Calculations with PBE in GPAW 26.7.0, performed for one candidate at a time, were used to find which of 12 crystals of space group I4/mcm has a minimum direct gap of 2.722 eV, within 0.100 eV. The table below lists the known mean atomic mass of each candidate.

```
candidate  mean atomic mass (u)
CaZrO3                       36
LiInTe2                      94
AgAuF4                       63
BaZrO3                       55
MgSnO3                       38
SrZrO3                       45
MgHfO3                       50
ScAlO3                       24
MgZrO3                       33
NaHF2                        15
CsPbI3                      144
CdPbTe2                     144
```

For crystals of space group I4/mcm, earlier results indicate that the minimum direct gap is mostly smaller where the mean atomic mass is higher. This served as a guide in the search.

1. Starting with MgSnO3, we obtain a minimum direct gap of 1.730 eV.
2. Being too low, the value calls for a lower mean atomic mass. For NaHF2, with 15 u, the result is 6.816 eV.
3. From the last two results, a straight line meets the target at a mean atomic mass of roughly 34 u. Among those left, MgZrO3 is nearest with 33 u, and its result is 2.047 eV.
4. Next, ScAlO3 was chosen for its lower mean atomic mass of 24 u, since the previous value was too low. It yields 2.772 eV.

This crystal is therefore the one sought, and the search ended after four runs.